Calculations with r2SCAN+rVV10 in VASP are used to find the strain along [001] under uniaxial stress at which Ag3Sb (Pmm2) attains a transverse strain of -0.82 %, to within 0.09 %. Runs can be carried out at -2, -1, +1 and +2 %, and at no other setting.

A first calculation at -2 % yields 0.89 %. The value obtained so far is too high. Since a crystal that is stretched in one direction usually shrinks across it, the next run uses -1 %, which gives 0.44 %. Following a straight line through the two latest results leads to about +1.8 %. The nearest setting, +2 %, produces -0.81 %. The target of -0.82 % is thereby met within the tolerance, and the search ends after three runs.

In the order in which they were performed, the runs are as follows.

```
strain (%)  transverse strain (%)
-2                           0.89
-1                           0.44
2                           -0.81
```